For Y3ZnTlP4 (P-43m), we search for the pressure that gives a band gap of 1.02 eV within 0.01 eV, calculating each setting with PBE in the unnamed plane-wave code. Keep in mind that calculations are available only at 0, 1, 2 and 3 GPa, so the answer has to be one of these settings.

The first run, at 3 GPa, gives 0.83 eV. A value that is too low at an extreme setting leaves only one direction open. Accordingly, 1 GPa was examined next, and it gave 0.99 eV. Continuing in the same direction to 0 GPa, we find 1.06 eV. The search ends without a match. The neighbouring settings 0 GPa and 1 GPa give results on either side of 1.02 eV, and both fall outside the tolerance. Of the two, 1 GPa comes closest, at 0.99 eV. Interpolating linearly between them puts the target at about 0.6 GPa.

The table below lists all runs described above, in the order in which they were made.

| pressure (GPa) | band gap (eV) |
|---|---|
| 3 | 0.83 |
| 1 | 0.99 |
| 0 | 1.06 |